# Strain along [0001] under uniaxial stress and the uniaxial stress of PbTiO3 (R3m)

Using Quantum ESPRESSO with PBE, runs for PbTiO3 (R3m) at different values of strain along [0001] under uniaxial stress are made until the uniaxial stress comes within 0.300 GPa of -3.220 GPa. Runs can be done at -2, -1, +1 and +2 % only.

A first run is made at +1 % and gives 1.436 GPa.
Because more stretching needs more tensile stress, a value that is too high means stepping toward -2 %. Result: -3.210 GPa.
Done after two runs: -2 % gives -3.210 GPa, close enough to -3.220 GPa.